At what thickness of a film with (100) faces does MgGeN2 (Pna2_1) reach a mean nearest-neighbour distance of 1.8688 Å, to within 0.0020 Å? Calculations with MACE-MPA-0+D3(BJ) in MACE 0.3.16 can settle this. For this one, runs can be done at 5.5, 8.3, 11 and 13.8 Å and nowhere in between.

At 5.5 Å the result is 1.8483 Å.

Too low on the first try, and that try was already at one end of the range. So the remaining candidates all lie on one side, and the next run uses 11 Å, giving 1.8828 Å.

Between 5.5 Å and 11 Å the value crosses the target, so 8.3 Å is next. It comes out at 1.8700 Å.

That meets the target within the tolerance, and the search ends here.